This entry searches 9 crystals of three elements for a band gap of 3.76 eV. A deviation of 0.20 eV is accepted. Each candidate is calculated in turn with PW91 in VASP. The crystal structures had been relaxed beforehand with PBEsol.

The mean atomic mass of each candidate is already known. The table lists it.

```
candidate            mean atomic mass (u)
SrHF (half-Heusler)                    36
FeRh2O4 (spinel)                       47
Lu3InN4 (C2/m)                         87
TaAsO4 (Cmmm)                          53
Hf3MoN4 (Cmmm)                         86
TiCoMo (Ima2)                          68
W3Si5Ge (Fmm2)                         85
Si2CO6 (C222)                          18
Ca2SnO4 (Pbam)                         38
```

For crystals of three elements, the mean atomic mass and the band gap tend to move in opposite directions. A higher mean atomic mass usually means a smaller band gap. The search uses this pattern.

First, Si2CO6 is calculated. It gives 6.05 eV.

The value is too high. The search moves to a higher mean atomic mass. For FeRh2O4, with 47 u, the result is 0.00 eV.

The last two results, joined by a straight line, suggest a mean atomic mass of about 29 u. Among those left, SrHF (36 u) is closest, and it gives 4.60 eV.

The linear estimate from the last two results is a mean atomic mass of roughly 38 u. Ca2SnO4, with 38 u, is the closest of those left, and its result is 2.99 eV.

The search ends without a match. The results so far and the rule that guided the search place the wanted mean atomic mass between 36 u and 38 u. No untried candidate has a mean atomic mass in that range. The closest result was that of Ca2SnO4, at 2.99 eV.